Our task is to find, among 15 crystals of space group Cm, a crystal whose longitudinal speed of sound is 4.755 km/s, within 0.100 km/s. Each candidate is calculated in turn with MACE-MPA-0, using MACE 0.3.16.

Earlier calculations give the following values of volume per atom for the candidates.

<table>
<tr><th>candidate</th><th>volume per atom (Å³)</th></tr>
<tr><td>VW2SiGe5</td><td>14.9</td></tr>
<tr><td>Si5GeSnC5</td><td>13.1</td></tr>
<tr><td>Zn6TeSO4</td><td>15.5</td></tr>
<tr><td>Tl3AsSeS2</td><td>30.1</td></tr>
<tr><td>In4Sb2AsP</td><td>32.0</td></tr>
<tr><td>Zn4B3SbO10</td><td>12.1</td></tr>
<tr><td>Al2Ga6As7P</td><td>23.2</td></tr>
<tr><td>HfSi3Ge2C2</td><td>14.9</td></tr>
<tr><td>CdCu5O6</td><td>12.3</td></tr>
<tr><td>AlGa2In2As5</td><td>25.9</td></tr>
<tr><td>Ni3Sn2Bi2</td><td>19.9</td></tr>
<tr><td>Ga3BAs3N</td><td>18.5</td></tr>
<tr><td>CoNiPdRuSi8</td><td>14.4</td></tr>
<tr><td>Zn4Cd3CuO8</td><td>13.9</td></tr>
<tr><td>ScAlIn4N6</td><td>14.8</td></tr>
</table>

To choose the next candidate, we use a trend seen in earlier results for crystals of space group Cm: where the volume per atom is larger, the longitudinal speed of sound is mostly lower.

The first candidate is Zn4Cd3CuO8, and its longitudinal speed of sound comes out as 4.880 km/s. The value lies above the target. Moving to a larger volume per atom, we calculate CoNiPdRuSi8, whose volume per atom is 14.4 Å³, and get 6.136 km/s. The value for CoNiPdRuSi8 lies further from the target, which the rule of thumb did not predict. So the volume per atom is not all that matters, and we go on. Since we are above the target, we choose a crystal with a larger volume per atom. Ni3Sn2Bi2, at 19.9 Å³, gives 3.516 km/s. By a straight-line estimate, we want a volume per atom of about 17.3 Å³. The remaining candidate closest to this is Ga3BAs3N, at 18.5 Å³, and it gives 4.185 km/s. A straight line through the last two results puts the target at a volume per atom of about 17.3 Å³. Among the crystals left, Zn6TeSO4 comes nearest, with 15.5 Å³, and it gives 4.825 km/s. This crystal meets the requirement, which completes the search.